How to tune the volume per atom of SrCa2F6 (P-3m1) through the biaxial strain in the (0001) plane

Here we search for the biaxial strain in the (0001) plane that gives SrCa2F6 (P-3m1) a volume per atom of 14.02 Å³, to within 0.03 Å³. The calculations are done with PET-MAD-S 1.6, using UPET. Only the following settings are open to us for calculations: -3.6, -2.4, -1.2 and 0 %. Any answer must come from one of these.

Our first calculation is at -1.2 %, and the result is 14.22 Å³. Let us use what we know from physics. The current value is too high, and stretching a crystal usually gives it more volume. That points us toward -2.4 %, and the calculation gives 14.04 Å³. Because this is within the tolerance, the search is finished after two runs.